Searching point defects in crystals that contain nitrogen for a target change in volume per atom

Which of these 11 point defects in crystals that contain nitrogen has a change in volume per atom of -1.86 %, give or take 0.10 %? We go through them one by one, computing the change in volume per atom with PET-OMAD-S in UPET.

The earlier calculations give us the distance to the site's neighbours of every candidate, as the table shows:

```
candidate	crystal structure	defect	mean distance to neighbours (Å)
Zr2NbC2N	P-3m1	Mo-doped, cell of 24 atoms	2.250
AlGa2InAs2N2	Pmm2	12.5% Hg	2.356
Ti2AlN	P6_3/mmc	12.5% Ga	2.881
Zr2TiN3	P2/m	12.5% Nb	2.208
Zr3N2	R-3c	8.33% Sn	2.530
Hf4N3	R3m	8.33% B	2.272
Hf3TiCN3	R3m	16.7% B	2.283
Ta3Mo3N4	P4mm	5% O	2.223
Ca4In2N	I4_1/amd	C-doped, cell of 28 atoms	2.435
Y2PN	R-3m	Ba-doped, cell of 28 atoms	2.841
Ta2VN3	P3	25% Ti	2.135
```

We lean on earlier results for point defects in crystals that contain nitrogen here, which show that those with a larger distance to the site's neighbours mostly also have a larger change in volume per atom.

The first calculation is for Hf3TiCN3 with 16.7% B, and the result is 2.40 %.

The result is too high, so a crystal with a smaller distance to the site's neighbours comes next: Ta2VN3 with 25% Ti, with a distance to the site's neighbours of 2.135 Å. It gives -1.88 %.

That settles it: this crystal is the one we were looking for.